Which of the crystals that contain indium has the wanted band gap

Which of 14 crystals that contain indium has a band gap of 1.563 eV, within 0.060 eV? The band gap is calculated for one candidate at a time with PBE+D3(BJ) in VASP. Before these calculations, the structures were relaxed with PBE. The candidates and their known mean atomic masses appear in the table.

```
candidate,mean atomic mass (u)
GaIn2BP4 (Pm),54.3
InCu7O4 (C2/m),52.0
AlGaIn2N4 (P3m1),47.8
In2AsP (P3m1),83.9
Al3InB2As4P2 (C2),48.3
ZnAlInO4 (R3m),38.7
InAlN2 (Pna2_1),42.5
AlGa2In2As2P3 (Cm),63.9
In8P3N5 (P3m1),67.6
ZnIn2Se4 (I-42m),87.3
Al2In4Sb3As3 (Cm),91.9
SrInBi (P6_3/mmc),137.1
InN (wurtzite),64.4
AlIn3As4 (Amm2),83.9
```

Among crystals that contain indium, a higher mean atomic mass has in earlier results mostly gone together with a smaller band gap. The search draws on this tendency.

For AlGaIn2N4, the first candidate, the calculation yields 0.411 eV. Too low a result points to a crystal with a lower mean atomic mass. The choice is ZnAlInO4, with 38.7 u. It yields 1.748 eV. Through the two latest results we draw a straight line, which meets the target near a mean atomic mass of 40.0 u. We take InAlN2, with 42.5 u, and obtain 1.526 eV. With this result the target is met within the tolerance. This crystal is the answer, and the search took three runs.